**Which of the crystals of the NiAs type has the volume per atom we need**

My goal was to find, among 12 crystals of the NiAs type, one whose volume per atom comes to 13.83 Å³ within 0.60 Å³. I ran rev-vdW-DF2 calculations in VASP 6.6.1 for one candidate at a time.

Here are the candidates with their mean atomic mass, which I had beforehand:

| candidate | mean atomic mass (u) |
|---|---|
| FeTe | 91.7 |
| CdS | 72.2 |
| GeC | 42.3 |
| ScTe | 86.3 |
| MoP | 63.5 |
| AlCu | 45.3 |
| GeTe | 100.1 |
| ScSe | 62.0 |
| CuSn | 91.1 |
| InN | 64.4 |
| BS | 21.4 |
| TiSe | 63.4 |

Among crystals of the NiAs type, a higher mean atomic mass has mostly gone with a larger volume per atom in earlier results. I let that steer which candidate to try. The first candidate was BS. Its volume per atom is 10.88 Å³. As the last result was too low, the search moved to a higher mean atomic mass and took GeC (42.3 u), giving 10.73 Å³. With GeC I ended up further from the target, which the rule of thumb didn't predict. Other factors besides mean atomic mass must matter. I kept going. As the last result was too low, the search moved to a higher mean atomic mass and took ScSe (62.0 u), giving 20.42 Å³. A straight line through the last two results puts the target at a mean atomic mass of about 48.6 u. Of the crystals left, AlCu comes nearest (45.3 u), and it gave 13.55 Å³. So this is the crystal I was looking for, and I stopped after four runs.